Calculations with PBE in GPAW were used to establish the biaxial strain in the (0001) plane at which CdZnS2 (R3m) attained a density of 4.50 g/cm³, with a tolerance of 0.01 g/cm³. The grid of settings comprised -3, -2, -1 and 0 % only.

A first calculation was made at 0 % and gave 4.38 g/cm³. The result was too low. It is known that stretching a crystal usually lowers its density. The search therefore moved to -2 %, and this run gave 4.50 g/cm³. This was within the tolerance, and the search ended.